For TeI (single layer), the biaxial strain in its plane was sought at which the ionisation energy equalled 5.41 eV to within 0.01 eV. All runs used PBEsol in VASP 6.6.1. Runs were restricted to -1.5, -0.75, 0, +0.75 and +1.5 %.

The first run, at 0 %, gave 5.37 eV.

The first value was below the target. A probe at -1.5 % was made next and yielded 5.33 eV.

A straight line through the last two runs reached the target at about +1.50 %. The nearest available setting was +1.5 %, which gave 5.44 eV.

A straight-line estimate through the last two results gave roughly +0.68 %. Rounded to the nearest available setting, +0.75 %, this yielded 5.40 eV.

With 5.40 eV at +0.75 %, the target was reached. The search was closed after four runs.